The aim is to identify the biaxial strain in the (10-10) plane for which ZnCdSn2O6 (R3) exhibits a volume per atom of 12.112 Å³ within 0.020 Å³. The calculations employ PBEsol as implemented in VASP 6.6.1. In the present work, only the settings -2.25, -1.5, -0.75 and 0 % were accessible to calculation.

We begin at 0 %, which gives 12.203 Å³. The current value is too high. As stretching a crystal usually gives it more volume, the appropriate next setting is -0.75 %, for which the calculation returned 12.099 Å³. The result agrees with the target of 12.112 Å³ within the tolerance, which concludes the search.